### Selection from crystals that contain lead by effective electron mass

The search covers 11 crystals that contain lead, with a target effective electron mass of 0.28 mₑ and a tolerance of 0.02 mₑ. Calculations are made with PBEsol in VASP, one candidate at a time.

The band gap of each candidate is known from earlier calculations and is listed below.

| candidate | structure | band gap (eV) |
|---|---|---|
| Si7PbC8 | Pm | 0.846 |
| CaSn2PbO6 | R3m | 1.308 |
| ScPb2BiO6 | Fm-3m | 1.942 |
| Tl2SnPbIBr5 | Pmmm | 0.457 |
| Sr2ZrPbO6 | Fm-3m | 2.675 |
| CdPbTeS | P3m1 | 0.619 |
| Si3Ge2PbN8 | Pm | 1.423 |
| Li2GePbS4 | I-4 | 1.235 |
| Hg3Pb2SeS4 | Imm2 | 0.530 |
| Hf2SiPbO8 | I-4m2 | 2.102 |
| Sn2Pb3O7 | Cmcm | 2.033 |

In choosing among the candidates, use is made of the observation that, for crystals that contain lead, a larger band gap mostly goes with a larger effective electron mass. Tl2SnPbIBr5 is calculated first, giving 0.12 mₑ. Since the value is too low, Si7PbC8 is calculated next for its larger band gap of 0.846 eV. The result is 0.27 mₑ. The crystal sought is thus identified after two runs.